At which thickness of a film with (001) faces does FeCo2 (I4/mmm) have a net spin moment per atom of 1.822 μB? We accept a deviation of 0.005 μB. The calculations use LDA in FLEUR. Before these calculations, the structures were relaxed with a different method, PBEsol. You can run the calculation at 5.3, 10.6, 15.9 and 21.3 Å, but at no other setting.

At 15.9 Å, the first run gives 1.837 μB.

The value is too high. We do not yet know the direction. A second run at 21.3 Å gives 1.825 μB.

This is within the tolerance, so the search ends.